### Searching crystals that contain chromium for a target volume per atom

Which of 12 crystals that contain chromium has a volume per atom of 8.7 Å³, within 0.5 Å³? The volume per atom is calculated with PBEsol in VASP 6.6.1, one candidate at a time.

The following table lists the candidates and their mean atomic masses, which are already known.

```
candidate          mean atomic mass (u)
Zr3CrN4 (R-3m)                    47.71
TaCrN2 (Cm)                       65.24
CrW3O12 (P4)                      49.72
Cr5SiB2 (I4/mcm)                  38.71
Cr2CdSe4 (spinel)                 76.04
ZrCrSb2 (P-3m1)                   96.69
CrAu4 (C2/m)                     167.98
Cr2CuO4 (spinel)                  33.08
CrCo2CuO4 (C2/m)                  37.18
Cr2AlSbSe6 (R3)                   72.66
CrC2 (P6_422)                     25.34
Mn2CrNi3P3 (Amm2)                 47.87
```

Earlier results for crystals that contain chromium show that those with a higher mean atomic mass mostly have a larger volume per atom. This guides the choice of the next candidate.

1. Starting with Cr2CdSe4, the calculation gives 21.8 Å³.
2. This is above the target, and CrC2 is chosen next for its lower mean atomic mass of 25.34 u. It yields 7.0 Å³.
3. A straight line through the last two results puts the target at a mean atomic mass of about 31.16 u. Of the candidates left, Cr2CuO4 comes nearest (33.08 u), and it gives 10.0 Å³.

The search stops without a match. Based on the values obtained so far, a suitable crystal would need a mean atomic mass from 25.34 u to 33.08 u, and no remaining candidate has one in that range. Of the crystals computed, Cr2CuO4 came nearest, with 10.0 Å³.